The question is which of 12 crystals that contain cadmium has a maximum atomic spin moment of 4.4 μB, to within 0.1 μB. To answer it, we calculate the maximum atomic spin moment candidate by candidate, using r2SCAN in VASP.

Earlier calculations give us the volume per atom of every candidate, listed here:

```
candidate,volume per atom (Å³)
CdCo3N (Pm-3m),11.208
MgCd2CoO4 (P3m1),14.026
MnCdO3 (I4/mcm),10.275
MnCdSe2 (Cm),27.009
CdCo4O5 (I-4m2),12.529
MgCd2NiO4 (P3m1),13.868
MnCd (CsCl type),18.246
CdCuSiGeO6 (R3),10.134
Cr2CdSe4 (spinel),22.557
CdCoO2 (P4/mmm),11.600
VCdO3 (I4/mcm),10.649
Cr2CdS4 (spinel),19.423
```

For crystals that contain cadmium, a larger volume per atom mostly goes with a larger maximum atomic spin moment, as earlier results show. That helps us decide which candidate to try.

Our first candidate, Cr2CdSe4, gives 3.2 μB. We are below the target, which points to a larger volume per atom. The next candidate is MnCdSe2, with a volume per atom of 27.009 Å³, and it gives 4.4 μB. This crystal meets the target of 4.4 μB, so no more candidates need to be checked. In total the search took two runs.